For K (bcc), the strain along [110] under uniaxial stress is varied until the transverse strain reaches 1.17 % within 0.08 %. All runs use PBE+D4 in VASP. The set of permitted settings is limited to -2, -1, +1 and +2 %.

The search starts at +2 %, where the result is -0.96 %. The current value is too low. Since a crystal that is stretched in one direction usually shrinks across it, the next run uses -1 %, which gives 0.98 %.

The last step went the right way but not far enough. The next run goes further, to -2 %, and gives 1.39 %. Between -2 % and -1 % the result passes the target of 1.17 %, but both values stay outside the tolerance and no further setting is available. The best result is 0.98 %, at -1 %. A straight line through the two results reaches the target at about -1.5 %.